**Finding the wanted density among crystals of space group Cm**

The task is to find, among 9 crystals of space group Cm, one whose density is 5.386 g/cm³, within 0.300 g/cm³. I calculate candidates one by one with PBE in the unnamed code. I start from the known mean atomic mass of the candidates, listed here.

\begin{tabular}{lr}
\hline
candidate & mean atomic mass (u) \\
\hline
BaMgTiO3 & 42.9 \\
Sb & 121.8 \\
CuOs & 126.9 \\
Hf2O3 & 81.0 \\
Ge2Sb2Te5 & 114.1 \\
B3As & 26.8 \\
MgH2 & 8.8 \\
Si5N & 25.7 \\
Mg5Se & 33.4 \\
\hline
\end{tabular}

Earlier results for crystals of space group Cm show that those with a higher mean atomic mass mostly have a higher density, and I use that to guide the choice. My first calculation is for CuOs and gives 15.745 g/cm³. That is too high, so I take a crystal with a lower mean atomic mass next: Si5N, whose mean atomic mass is 25.7 u. It gives 2.558 g/cm³. The linear estimate from the last two results points to a mean atomic mass of about 47.4 u. BaMgTiO3 is nearest among those left, with 42.9 u, and comes out at 3.642 g/cm³. From the last two results, a straight line gives about 70.6 u for the mean atomic mass. I take Hf2O3 (81.0 u), the nearest candidate left, and get 10.100 g/cm³. The search stops here. Going by the results and the rule that guides the search, the crystal we want has a mean atomic mass from 42.9 u to 81.0 u. No remaining candidate falls there, and the nearest value I find is 3.642 g/cm³, for BaMgTiO3.